### Finding the thickness of a film with (11-20) faces that gives MgCdTe2 (R3m) the wanted mean nearest-neighbour distance

In this exercise, the thickness of a film with (11-20) faces is varied until the mean nearest-neighbour distance of MgCdTe2 (R3m) lies within 0.0020 Å of 2.7315 Å. The mean nearest-neighbour distance is calculated with PBEsol in VASP 6.6.1. The settings that can be run are 4.6, 6.9, 9.2 and 11.4 Å, and nothing in between.

The search begins at 11.4 Å, which gives 2.7605 Å.
Since the starting setting was an extreme one and its result came out too high, the search can only move in one direction. Trying 6.9 Å gives 2.7538 Å.
That moved in the right direction, though not far enough. Going further, to 4.6 Å, gives 2.7303 Å.
With this, the result is within the tolerance and we stop after three runs.